# Finding the share of Si replaced by Ge that gives Si3Sn (Fmm2) a chosen transverse speed of sound

At which share of Si replaced by Ge does the transverse speed of sound of Si3Sn (Fmm2) reach 2.500 km/s, to within 0.050 km/s? We answer this with PBEsol calculations in the unnamed code. Runs are possible only at the following settings: 0, 33.3, 66.7 and 100 %.

At 33.3 %, the first result is 2.808 km/s. We are above the target and cannot yet tell which way to move, so we run at 100 %. The result is 2.285 km/s. From the last two runs, a linear estimate places the target at about 73 %. At 66.7 %, the nearest available setting, we obtain 2.525 km/s. The result lies within the tolerance, and the search is done after three runs.